Finding the biaxial strain in the (100) plane that gives ZrHfO4 (Pc) a chosen volume per atom

Suppose we need the volume per atom of ZrHfO4 (Pc) to be 11.63 Å³, within 0.01 Å³. We find the biaxial strain in the (100) plane that achieves this by calculating with SevenNet-l3i5 in SevenNet at one setting after another. Runs were not possible at arbitrary settings. We could use 0, +0.5, +1 and +1.5 % and no others.

A first run at 0 % returns 11.55 Å³. The result so far is too low. Since stretching a crystal usually gives it more volume, the next setting should lie on the side that corrects this, so we ran +1 %, which gave 11.71 Å³. From a linear estimate based on the last two runs, about +0.50 % should reach the target. The closest setting available is +0.5 %, giving 11.63 Å³. This result meets the target within the tolerance, so we stopped the search at this point.